### Target volume per atom of Sc2AlInN4 (R-3m): determination of the strain along [0001] under uniaxial stress

At which strain along [0001] under uniaxial stress does the volume per atom of Sc2AlInN4 (R-3m) reach 11.132 Å³, within 0.010 Å³? Calculations with PET-OMat-S in UPET answer this. Calculations are available only at -2, -1, 0, +1 and +2 %.

First run: +2 %, with 11.284 Å³.

With the value too high and given that stretching a crystal usually gives it more volume, the next run uses +1 %. It gives 11.207 Å³.

By a straight line through the last two results, the target lies at about 0.0 %. Run at the nearest setting, 0 %: 11.132 Å³.

The result is within the tolerance, so the search stops here, after three runs.